The question: at which biaxial strain in the (001) plane does the density of states near the Fermi level of TiAl2Co2 (I4/mmm) reach 0.88 states/eV per atom, within 0.01 states/eV per atom? Calculations with PBE in VASP answer it. Runs are available only at -1, 0, +1 and +2 %.

We begin at -1 %. The result is 0.83 states/eV per atom. The first run used an extreme setting. Its value is too low. Only settings on one side remain. The next run uses 0 %. It gives 0.88 states/eV per atom. This falls within the tolerance. No further runs are needed.